Among 15 crystals that contain carbon, we want the one that reaches a density of 2.73 g/cm³, within 0.30 g/cm³. We compute the density with PBE in VASP, one crystal after another. We already know the mean atomic mass of every candidate, so we list it here:

```
candidate   structure  mean atomic mass (u)
Li4Tl2CS         R-3m                 60.07
Hf8Al2C3N3       P3m1                 97.50
Si2Ge5C         P-42m                 53.92
ZrTi2C3          Immm                 37.17
Ti3V3Al2C4      P-3m1                 33.20
TaVMo2C4          R3m                 58.98
Mn6Cd2CN       P4/mmm                 58.05
Zr2HfCN2       I4/mmm                 66.83
TiNb3C2N2        P3m1                 47.33
Mn6Co2CN       P4/mmm                 47.35
CaC2             Cmcm                 21.37
Hf5CN4           R-3m                 96.05
NbSi4C5         I-4m2                 26.53
Si5GeSnC         Amm2                 42.97
Zr2Nb3CN4        Immm                 52.92
```

Among crystals that contain carbon, a higher mean atomic mass mostly goes with a higher density, judging by earlier results. That guides our choice here.

We try Li4Tl2CS first and find 5.46 g/cm³. That is too high, so we pick a crystal with a lower mean atomic mass: Si5GeSnC, at 42.97 u, which gives 3.88 g/cm³. Fitting a straight line to the last two results, we land at a mean atomic mass of roughly 30.52 u. Among those left, Ti3V3Al2C4 is closest with 33.20 u, and it gives 4.67 g/cm³. The result for Ti3V3Al2C4 moves away from the target, against the rule of thumb, so mean atomic mass is not all that matters. We keep searching. Since we're above the target, we try CaC2, with its lower mean atomic mass of 21.37 u. It gives 2.72 g/cm³. Here we find it: this is the crystal we are after.